Using LDA in SIESTA 5.4.2, we calculate the formation energy of HgPb3Te3Se (Amm2) at several settings of the share of Pb replaced by Sn, looking for the one that gives −0.317 eV/atom within 0.002 eV/atom. Runs are available at 0, 33.3, 66.7 and 100 % and at no other settings.

The first run, at 33.3 %, gives −0.328 eV/atom.
We are below the target, so we need a second point to see the trend. At 0 % we get −0.338 eV/atom.
Drawing a straight line through the last two results, we expect the target near 70 %. We run at 66.7 %, the closest setting we can use, and get −0.317 eV/atom.
We are now close enough to the target of −0.317 eV/atom, and the search is complete after three runs.